Finding the strain along [111] under uniaxial stress that gives BP (zinc blende) a target minimum direct gap

This search looks for the strain along [111] under uniaxial stress at which BP (zinc blende) reaches a minimum direct gap of 3.885 eV, within 0.010 eV. I ran the calculations with GLLB-SC in GPAW 26.7.0. The geometries come from a prior relaxation with PBEsol. The available settings are limited to -1.5, -1, -0.5 and 0 %, and I have no runs at any other value.

The first run, at 0 %, gave 4.105 eV. I started at the end of the available range and got a value that was too high. That leaves only the settings on one side, and I continued with −0.5 %, which gave 4.031 eV. From a straight line through the last two runs I expected the target near −1.49 %. The run at −1.5 %, the nearest setting, gave 3.880 eV. The result lies within the tolerance of the target, so no further runs are needed.